Using PBE in VASP, I searched 10 magnesium interstitials for a defect formation energy of 3.8 eV, within 0.1 eV, one calculation at a time. Here is the maximum shift of a host atom of each candidate, as found in earlier calculations.

```
candidate	crystal structure	defect	max. shift of a host atom (Å)
MgZnO2	P3m1	Mg interstitial, cell of 33 atoms	1.74
MgZn2O3	P3m1	Mg interstitial, +0.75% biaxial strain in the (0001) plane, cell of 25 atoms	2.35
CaLiMg2	P4/mmm	Mg interstitial, cell of 33 atoms	3.07
MgZnSe2	P3m1	Mg interstitial, cell of 37 atoms	0.23
MgCd3S4	Amm2	Mg interstitial, cell of 33 atoms	1.36
MgZnSeS	P3m1	Mg interstitial, cell of 37 atoms	2.56
MgZn2SeS2	P3m1	Mg interstitial, cell of 25 atoms	2.72
MgTe	wurtzite	Mg interstitial, cell of 37 atoms	0.08
Mg2Cd3Te5	R3m	Mg interstitial, cell of 31 atoms	2.13
Mg2Zn2HgTe5	R3m	Mg interstitial, cell of 31 atoms	1.95
```

Earlier results offer a useful hint for magnesium interstitials. Those with a larger maximum shift of a host atom mostly have a lower defect formation energy, so I chose with that in mind.

The search opens with the Mg interstitial in MgZnSe2, whose defect formation energy turns out to be 2.3 eV. Since the value is too low, I chose the Mg interstitial in MgTe, with a maximum shift of a host atom of 0.08 Å, which is smaller. The result is 3.8 eV. So this is the crystal the search was meant to find.